This workflow searches for the pressure that brings the change in volume per atom of FeCo2Ge (Heusler) to -5.5 % (tolerance 0.2 %). Each run is a CHGNet 0.3.0 calculation in the chgnet package. The workflow supports runs at the following settings only: 2.5, 5, 7.5 and 10 GPa.

A first calculation at 7.5 GPa returns -3.7 %.

The value is above the target. With only one point, the direction is not yet known, so the next run is at 5 GPa, giving -2.5 %.

Drawing a straight line through the two most recent points suggests about 11.2 GPa. The closest setting that can be used is 10 GPa, yielding -5.5 %.

This meets the target of -5.5 % within the tolerance, which concludes the search.